Which of 8 crystals that contain niobium has a minimum direct gap of 1.873 eV, within 0.100 eV? We calculate the minimum direct gap one candidate at a time with PBEsol in VASP 6.6.1. From earlier calculations, the formation energy is already known for every candidate:

| candidate | structure | formation energy (eV/atom) |
|---|---|---|
| TaNbSe5 | P2/m | −0.37 |
| NaNb2CuO6 | R3 | −2.27 |
| Nb2Te2O9 | Fdd2 | −1.95 |
| NbGaPt | half-Heusler | −0.61 |
| NbInSi2O8 | I-4m2 | −2.55 |
| Ca3Nb4Pb3S16 | C2/m | −0.95 |
| Li2TaNbO6 | Amm2 | −2.57 |
| ScNb2GaO8 | C222 | −2.77 |

Earlier results for crystals that contain niobium show that those with a higher formation energy mostly have a smaller minimum direct gap, which helps choose where to look next.

First up is NaNb2CuO6, with a minimum direct gap of 0.876 eV.

Below the target. Li2TaNbO6 has a lower formation energy, −2.57 eV/atom, and gives 3.434 eV.

Following a straight line through the two latest results, we aim for a formation energy of about −2.39 eV/atom. That points to NbInSi2O8 (−2.55 eV/atom), which gives 3.201 eV.

No candidate left to try has a formation energy between −2.55 eV/atom and −2.27 eV/atom, which is where the results so far and the search rule place the wanted crystal. The search therefore ends without finding it. For reference, the closest value was 0.876 eV, for NaNb2CuO6.